# C-axis phonon-limited resistivity at 300 K across crystals that contain antimony: locating a match

Here 12 crystals that contain antimony are searched for a c-axis phonon-limited resistivity at 300 K of 24.7 μΩ cm, within 4.0 μΩ cm. PBEsol runs in the unnamed plane-wave code take them one after another. The Drude plasma energy of every candidate is known from earlier calculations and listed below.

```
candidate   structure  Drude plasma energy (eV)
AuPdSnSb         P3m1                     6.454
VSb2           I4/mcm                     3.231
InCuAuSb         P3m1                     6.699
NiAuSnSb         P3m1                     5.988
InAg2Sb         P-6m2                     6.463
Ga2SbP           R-3m                     7.860
AlInSbN           R3m                     3.096
ScHfSb         P4/nmm                     3.510
InAgAuSb         P3m1                     6.389
In2Au2SnSb      P-4m2                     6.011
TaSiSb         P4/nmm                     2.593
Zr2AlSb3        P-4m2                     3.661
```

The choice rests on earlier results for crystals that contain antimony. There, the c-axis phonon-limited resistivity at 300 K is mostly lower where the Drude plasma energy is higher.

VSb2 comes first, with a c-axis phonon-limited resistivity at 300 K of 53.2 μΩ cm. The last result is above the target, so the search moves to a higher Drude plasma energy. Zr2AlSb3, with 3.661 eV, gives 136.5 μΩ cm. The rule of thumb fails for Zr2AlSb3, whose result drifted from the target. More than Drude plasma energy is at work. To bring the value down, the next candidate has a higher Drude plasma energy: Ga2SbP (7.860 eV). It returns 25.2 μΩ cm. Done in three runs: this crystal is the one that was looked for.